We want the in-plane stress of NiCl2 (R-3m) to be 1.150 GPa, give or take 0.200 GPa. The setting we change is the biaxial strain in the (0001) plane. Each run is a rev-vdW-DF2 calculation in VASP. Keep the available settings in mind. They are -2, -1, +1 and +2 %, and nothing in between.

The first run, at -1 %, gives -1.249 GPa.

With the value too low, we look to what we know: more stretching needs more tensile stress. This points to +2 %, which gives 2.263 GPa.

A straight line through the last two points meets the target at roughly +1.0 %. So we try +1 % next. The result is 1.171 GPa.

This is close enough to the target of 1.150 GPa, and we stop after three runs.

The following table sums up the runs. Rows follow the order in which they were made.

```
strain (%)  in-plane stress (GPa)
-1                         -1.249
2                           2.263
1                           1.171
```